I search 9 crystals of space group Pmm2 for a density of states near the Fermi level of 0.49 states/eV per atom, within 0.01 states/eV per atom, calculating each candidate in turn with PBE+D3(BJ) in VASP.

I list below the known mean nearest-neighbour distance of the candidates, as obtained in earlier calculations.

\begin{tabular}{lr}
\hline
candidate & mean nearest-neighbour distance (Å) \\
\hline
AlAgSeO & 2.168 \\
Ni2PBr2Cl & 2.341 \\
MgSiI2O2 & 2.179 \\
InB3SbN3 & 1.599 \\
Ga4As2PN & 2.136 \\
ZrMoPI & 2.640 \\
GaB3SbN3 & 1.592 \\
ZrMoPCl & 2.523 \\
ZrMoPBr & 2.569 \\
\hline
\end{tabular}

Earlier results for crystals of space group Pmm2 show that those with a larger mean nearest-neighbour distance mostly have a higher density of states near the Fermi level. I use this to choose the next candidate.

The first candidate is Ni2PBr2Cl, with a density of states near the Fermi level of 0.37 states/eV per atom.

Below the target. A crystal with a larger mean nearest-neighbour distance comes next, ZrMoPI with 2.640 Å, giving 0.55 states/eV per atom.

The straight line through the last two results crosses the target at a mean nearest-neighbour distance near 2.540 Å. The nearest candidate still open is ZrMoPCl, with 2.523 Å, and its result is 0.45 states/eV per atom.

Linear estimate from the last two runs: a mean nearest-neighbour distance of about 2.570 Å. Of those left, ZrMoPBr (2.569 Å) is nearest and gives 0.49 states/eV per atom.

This crystal meets the target, and I end the search.